The question is which biaxial strain in the (0001) plane brings the volume per atom of AlGaIn2O6 (R3) to 11.02 Å³ within 0.03 Å³. It is answered by runs with PBE in ABINIT 10.8.3. The available settings are limited to -4.5, -3, -1.5 and 0 %.

At −3 %, the first calculation gives 10.85 Å³. So far the value is too low. It is known that stretching a crystal usually gives it more volume. This points to −1.5 % as the next setting. The result is 11.04 Å³.

The result is close enough to the target. No further runs are needed. Interpolation between the runs puts exactly 11.02 Å³ at about −1.66 %.